We want to find the strain along [1-100] under uniaxial stress at which Cd2TeSe (P3m1) attains a volume per atom of 30.413 Å³, to within 0.020 Å³. This is done with a series of calculations using bond-order in LAMMPS. In answering it, we can draw only on calculations at -3, -2, -1 and 0 %, the settings at which runs are possible.

Starting at 0 %, we obtain 30.671 Å³. The result up to this point is too high. It is known that stretching a crystal usually gives it more volume, so the setting has to be shifted accordingly, and with −2 % the calculation gives 30.414 Å³. The result is close enough to the target value of 30.413 Å³ to fall within the tolerance, and the search is complete after two runs.